Task: find the pressure at which the density of SrHfO3 (R3m) reaches 8.0 g/cm³, within 0.1 g/cm³. Calculations with PBEsol in VASP 6.6.1. Runs are available only at 0, 5, 10 and 20 GPa.

First run at 0 GPa gives 7.6 g/cm³.

The result is too low, and pressure raises the density. That points to 10 GPa, which was run next and gives 8.0 g/cm³.

This is within the tolerance around the target of 8.0 g/cm³, so the search ends here after two runs.